Runs with Stillinger-Weber in LAMMPS determine at which strain along [0001] under uniaxial stress the density of Zn8TeSe7 (R3m) comes to 5.273 g/cm³, within 0.004 g/cm³. The settings open to calculation are -1.5, -0.75, 0, +0.75 and +1.5 %, and no others.

Starting at −0.75 % gives 5.315 g/cm³. The current value is too high. It is known that stretching a crystal usually lowers its density. The next setting is therefore 0 %, giving 5.294 g/cm³. A straight line through the last two runs reaches the target at about +0.75 %. The nearest available setting, +0.75 %, gives 5.273 g/cm³. This is within the tolerance. The search is complete after three runs.